Problem: among 11 crystals that contain selenium, find one with a formation energy within 0.02 eV/atom of -0.41 eV/atom. Method: LDA, in Quantum ESPRESSO 7.5, calculating one candidate after another. For each candidate, the mean atomic mass is known in advance. It is listed here.

```json
[
  {"candidate": "GaCuSe2", "structure": "I-42d", "mean atomic mass (u)": 72.80},
  {"candidate": "WMoSe4", "structure": "P-6m2", "mean atomic mass (u)": 99.28},
  {"candidate": "Mg4Te3Se", "structure": "P-43m", "mean atomic mass (u)": 69.87},
  {"candidate": "Cd4PbSeS4", "structure": "I-4m2", "mean atomic mass (u)": 86.41},
  {"candidate": "Zn2CdSe3", "structure": "P3m1", "mean atomic mass (u)": 80.01},
  {"candidate": "Cd2TeSe", "structure": "R3m", "mean atomic mass (u)": 107.85},
  {"candidate": "Pb2SeS", "structure": "R-3m", "mean atomic mass (u)": 131.36},
  {"candidate": "ZrSe2", "structure": "P6_3/mmc", "mean atomic mass (u)": 83.06},
  {"candidate": "Sn4Te3Se", "structure": "R-3m", "mean atomic mass (u)": 117.08},
  {"candidate": "Zn3CdSe3S", "structure": "R3m", "mean atomic mass (u)": 72.19},
  {"candidate": "Pb4Te3Se", "structure": "P-43m", "mean atomic mass (u)": 161.32}
]
```

We can be guided by a trend seen before in crystals that contain selenium: those with a higher mean atomic mass mostly have a higher formation energy. A calculation for Zn3CdSe3S comes first and yields -0.66 eV/atom. We are below the target, so we move to WMoSe4, with a higher mean atomic mass of 99.28 u. Its result is -0.67 eV/atom. The value for WMoSe4 is further from the target than before. This shows that the mean atomic mass alone does not fix the result, and the search continues. We are below the target, so we move to Sn4Te3Se, with a higher mean atomic mass of 117.08 u. Its result is -0.32 eV/atom. The linear estimate from the last two results is a mean atomic mass of about 112.50 u. We take Cd2TeSe, whose mean atomic mass of 107.85 u is nearest, and obtain -0.42 eV/atom. The answer is Cd2TeSe, at -0.42 eV/atom, found after four runs.